Among 11 crystals that contain oxygen, I searched for one with an electronic permittivity within 0.200 of 2.623, calculating the candidates one at a time with r2SCAN+D3(BJ) in the unnamed code. Earlier calculations give the minimum direct gap of all candidates, as listed below.

| candidate | structure | minimum direct gap (eV) |
|---|---|---|
| TaAgO3 | cubic perovskite | 2.68 |
| Li2O | antifluorite | 6.45 |
| MgSb2O6 | C2/m | 2.16 |
| SrO | rock salt | 3.87 |
| SiO2 | I-42d | 6.67 |
| HfSiO4 | I4_1/amd | 6.41 |
| TiO2 | P4_2/mnm | 2.23 |
| PH13C16O2 | P-1 | 1.34 |
| Ba2YSbO6 | Fm-3m | 4.86 |
| TiO2 | rutile | 2.23 |
| BSbO4 | I4_1/amd | 2.54 |

For crystals that contain oxygen, earlier results indicate that a larger minimum direct gap mostly goes with a smaller value of electronic permittivity, and I chose the candidates with this in mind.

1. My first calculation was for MgSb2O6. The result is 3.716.
2. The result lies above the target, so the next candidate was SrO, with a larger minimum direct gap of 3.87 eV. Its result is 3.522.
3. That is too high, so I turned next to a crystal with a larger minimum direct gap: Ba2YSbO6, whose minimum direct gap is 4.86 eV. It gives 3.954.
4. The result for Ba2YSbO6 moved away from the target, against the rule of thumb, so the minimum direct gap is not all that counts. I continue the search. Since the result is too high, the next candidate has a larger minimum direct gap. I chose Li2O (6.45 eV), which gives 2.731.

This is the crystal sought, with a value that matches 2.623 within the tolerance.